Using PBEsol in VASP, we search 13 crystals that contain gallium for one with a formation energy of −2.2263 eV/atom, allowing a deviation of 0.0800 eV/atom. Candidates are calculated one at a time.

The table below collects the volume per atom of the candidates, taken from earlier calculations.

| candidate | structure | volume per atom (Å³) |
|---|---|---|
| Y2AlGaN4 | I-4 | 12.76 |
| Ga2AsP | Pmc2_1 | 21.31 |
| GaIn3P4 | Pmm2 | 23.97 |
| VGaO4 | C2/m | 11.32 |
| V4AlGaB4 | Cmmm | 10.01 |
| Al4GaSb2P3 | R3m | 23.70 |
| LiGa2Ag | P2/m | 15.71 |
| GaAuTe2 | I-42d | 29.49 |
| Al4Ga2AsN5 | Cm | 12.25 |
| Ga5InAs4N2 | Pm | 19.15 |
| Sc4GaIn2N7 | I4mm | 11.41 |
| AlGa3O6 | R3 | 9.43 |
| Ga5SbN4 | I-4m2 | 14.30 |

We can narrow the search with a trend seen in earlier results for crystals that contain gallium: those with a larger volume per atom mostly also have a higher formation energy.

The first candidate is Al4Ga2AsN5, with a formation energy of −0.8950 eV/atom. Since the result is above the target, we look for a smaller volume per atom. AlGa3O6, at 9.43 Å³, gives −2.2508 eV/atom. This crystal is the one we were looking for, so the search ends after two runs.